Locating a target transverse strain for SnSiO4 (Cmmm) by scanning the strain along [100] under uniaxial stress

At which strain along [100] under uniaxial stress does SnSiO4 (Cmmm) attain a transverse strain of 0.45 %, within 0.04 %? CHGNet 0.3.0 calculations in the chgnet package address this. Within this study, simulations are restricted to -1.6, -0.8, +0.8 and +1.6 %.

At +0.8 %, the initial calculation yields -0.21 %. Physical reasoning sets the next step: a crystal that is stretched in one direction usually shrinks across it. As the value is too low, the search continues at -1.6 % and obtains 0.47 %. This lies within the tolerance of the target, so the search ends after two runs.